Which biaxial strain in the (100) plane gives Li2SiO3 (Cmc2_1) a density of 2.702 g/cm³ within 0.004 g/cm³? Calculations with LDA in VASP answer this. Calculations are available only at -2.4, -1.6, -0.8 and 0 %.

Starting from 0 % gives 2.646 g/cm³. The current value is too low. It is known that stretching a crystal usually lowers its density. Accordingly, -1.6 % comes next and yields 2.701 g/cm³. With the result this close to 2.702 g/cm³, within the tolerance, no further runs are needed. The search took two runs.